**Which biaxial strain in the (100) plane brings PbS2 (I4/mcm) to the set density**

This search looks for the biaxial strain in the (100) plane that brings the density of PbS2 (I4/mcm) to 6.58 g/cm³, within 0.01 g/cm³, using PBEsol in VASP 6.6.1. Possible settings: -1, -0.5, 0, +0.5 and +1 % only.

At −1 % the result is 6.61 g/cm³. Next run: 0 %, chosen because the value is too high and stretching a crystal usually lowers its density. It gives 6.56 g/cm³.

By a straight line through the last two points, the target lies at about −0.40 %. The run at −0.5 %, the closest setting available, gives 6.58 g/cm³. Target reached within the tolerance after three runs, so no further runs are needed.